# Finding a crystal with a given formation energy among crystals that contain germanium

The question is which of 10 crystals that contain germanium has a formation energy of 0.226 eV/atom within 0.050 eV/atom. To answer it, we calculate the formation energy with vdW-DF-C09 in SIESTA, taking the candidates one by one.

For each candidate the mean atomic mass is already known, as the following table shows.

```
candidate           mean atomic mass (u)
BaZrAl4Ge4 (P2/m)                   62.7
ScGeSbS4 (R3m)                      52.5
CaGe4S5 (I4/mmm)                    49.1
LaCoNiGe2 (P4/mmm)                  80.4
Ge3C (P3m1)                         57.5
GeSnSe4 (P-3m1)                     84.5
Hf2SiGeO8 (C2/m)                    48.8
HgGe4S5 (I4/mmm)                    65.1
LaAl2Ge2 (P-3m1)                    67.6
Si4Ge4SnPb3 (P1)                    95.3
```

Since earlier results for crystals that contain germanium mostly pair a higher mean atomic mass with a higher formation energy, we can use the mean atomic mass to steer the search among these candidates.

Beginning with Hf2SiGeO8, we find a formation energy of -3.004 eV/atom. Since the value is too low, the search turns to a higher mean atomic mass, choosing Si4Ge4SnPb3 (95.3 u). It gives 0.216 eV/atom. That falls within the tolerance, so the search ends here with this crystal after two runs.